Our target is a volume per atom of 23.73 Å³ for PdTe2 (CdI2 type), within 0.01 Å³, and the setting to vary is the strain along [11-20] under uniaxial stress. Each run is a PBEsol calculation in the unnamed plane-wave code. Any answer has to come from a short list, since runs are available at -4.5, -3, -1.5 and 0 % and nowhere in between.

We begin at 0 %, which yields 23.91 Å³. So far the value is too high. Since stretching a crystal usually gives it more volume, the next setting to try is -3 %, which gives 23.73 Å³. This falls within the tolerance of the target, and the search ends after two runs.